### Search over biaxial strain in the (110) plane for a target band gap in PbTe (rock salt)

The aim is to find the biaxial strain in the (110) plane for which PbTe (rock salt) has a band gap of 0.75 eV, with a tolerance of 0.01 eV. Each run is a calculation with PBE in Quantum ESPRESSO 7.5. Keep in mind that runs exist for -1.5, -1, -0.5 and 0 % only.

A first calculation at 0 % yields 0.80 eV. The first run was made at an extreme setting, and the result was above the target. Only one side of the range is left to try. With -1 % the value is 0.69 eV. The last two runs, joined by a straight line, point to about -0.45 %. The nearest available setting is -0.5 %. It gives 0.75 eV. That is close enough to the target of 0.75 eV, and the search ends after three runs.